Calculations with MACE-MPA-0 in MACE were used to find the share of O replaced by F at which ScTaO4 (I-4m2) attains a lattice parameter a of 4.053 Å, within 0.005 Å. No settings other than 0, 5, 12.5 and 25 % can be used in the calculations.

Initially, a value of 3.953 Å was obtained at 0 %. With the first run placed at the end of the range and its value found to be too low, the settings on one side were excluded. The calculation at 5 % followed and gave 4.001 Å. A linear estimate from the last two runs places the target near 10.4 %. The run was made at 12.5 %, the closest setting available, and gave 4.043 Å. The direction proved correct but the step too small, and a further run at 25 % gave 4.056 Å. With this, the target was reached to within the tolerance after four runs in total. Between the runs, exactly 4.053 Å is reached by interpolation at about 22.12 %.